**Screening crystals of space group P6_3/mmc for a specified minimum direct gap**

The aim here is to identify, among 12 crystals of space group P6_3/mmc, a crystal whose minimum direct gap equals 0.4 eV within 0.1 eV. Candidates are calculated one after another with PBEsol+D3 in GPAW.

Previous calculations supply the following values of the volume per atom for the candidates.

```
candidate,volume per atom (Å³)
Li3Bi,19.84
NaBeSb,21.88
C,5.60
Li3As,15.24
InCuO2,13.48
GaSe,23.79
Li3Sb,18.63
InSe,28.14
KZnP,23.31
Li3P,14.00
InTe,33.88
GaS,21.04
```

For crystals of space group P6_3/mmc, earlier results suggest that a larger volume per atom usually accompanies a smaller minimum direct gap, and the candidates are chosen with this in mind.

1. Li3As is calculated first and gives 1.9 eV.
2. Being too high, this value points to a crystal with a larger volume per atom. GaSe, with 23.79 Å³, is calculated next and gives 0.8 eV.
3. A straight line through the preceding two results meets the target at a volume per atom of approximately 26.90 Å³. The candidate closest to this is InSe, with 28.14 Å³, and it yields 0.4 eV.

The result matches the target of 0.4 eV, so this crystal is the one sought.